## Tuning the minimum optical phonon frequency of MoB2 (P6/mmm) by pressure

For MoB2 (P6/mmm), which pressure gives a minimum optical phonon frequency of 343.4 cm⁻¹, within 3.0 cm⁻¹? Each run is a PET-OMAD-S calculation in UPET. The set of possible settings is fixed. It consists of 0, 5, 10, 15 and 20 GPa.

First run: 0 GPa, giving 301.0 cm⁻¹.

A value that is too low at an end setting leaves one direction open. The search takes that direction. 5 GPa gives 318.5 cm⁻¹.

A straight line through the last two runs reaches the target at about 12.1 GPa. The nearest available setting is 10 GPa. It gives 342.9 cm⁻¹.

The tolerance is met. The search stops here.